For CuAuSb2 (P-3m1), we search for the thickness of a film with (10-10) faces that brings the surface energy to 0.335 J/m². A result within 0.005 J/m² counts as a match. The method is PBE, and the program is VASP. The runs are limited to 3.8, 7.5, 11.3 and 15.1 Å.

We start at 15.1 Å. The result is 0.351 J/m².

The search started at one end of the range, and the result was too high. That leaves only the settings on one side. I chose 11.3 Å for the next run. The result was 0.332 J/m². This result is within the tolerance. The search took two runs in total.